This study addressed the biaxial strain in the (010) plane required for a volume per atom of 13.22 Å³ in WGeO4 (Pnna), within 0.02 Å³. The volume per atom was calculated with PET-OMAD-S using UPET. Only the settings -1, -0.5, 0, +0.5 and +1 % were available for the calculations.

At 0 %, the initial run resulted in 13.03 Å³. The result was too low, so the next setting was taken on the side indicated by the relation that stretching a crystal usually gives it more volume. +0.5 % was then calculated, giving 13.13 Å³.

Drawing a straight line through the last two points gave an estimate of about +0.95 %. The nearest available setting was +1 %, which gave 13.23 Å³. This met the target of 13.22 Å³ within the tolerance, completing the search after three runs.